Target: a density of 7.832 g/cm³ for NiTe2 (CdI2 type), within 0.010 g/cm³. Setting to vary: biaxial strain in the (10-10) plane. Each value is calculated with PBE+D3(BJ) in VASP. The setting is limited to a fixed set. It can take -1.5, -0.75, 0, +0.75 and +1.5 %, and nothing in between.

At 0 %, the first run gives 7.984 g/cm³. The current result is too high. We know that stretching a crystal usually lowers its density. So we move to +0.75 %. The result there is 7.910 g/cm³.

The linear estimate from the last two runs is about +1.54 %. We take +1.5 %, the closest available setting. The result is 7.835 g/cm³. This is within the tolerance. The search ends after three runs.